# A computational search of crystals that contain tungsten for a specified minimum direct gap

We search 10 crystals that contain tungsten for one with a minimum direct gap of 1.03 eV to within 0.05 eV, computing each candidate in turn with rev-vdW-DF2 in VASP 6.6.1.

Earlier calculations give the volume per atom of each candidate:

```
candidate  structure  volume per atom (Å³)
W2TeSe2S        P3m1                21.035
WMoTeS3           Pm                19.989
WMoTe3S         Imm2                23.623
W4Te7Se         P3m1                24.810
HgWSO6       P-42_1m                13.888
WMoS4           Pmmn                17.919
WMo3Te4S4         Pm                21.802
WMoSe4          Pmmn                20.563
WSe3          P4/mbm                34.811
WMo3O12           Pm                12.748
```

The choice of the next candidate follows a trend seen in earlier results for crystals that contain tungsten: a larger volume per atom mostly accompanies a smaller minimum direct gap.

First, W4Te7Se is calculated, yielding 0.67 eV. Too low: the next candidate needs a smaller volume per atom. WMoSe4, at 20.563 Å³, yields 1.13 eV. A straight line through the last two results puts the target at a volume per atom of about 21.486 Å³. Of the remaining candidates, WMo3Te4S4 comes nearest (21.802 Å³) and gives 1.03 eV. This crystal meets the target of 1.03 eV within the tolerance, so the search stops here.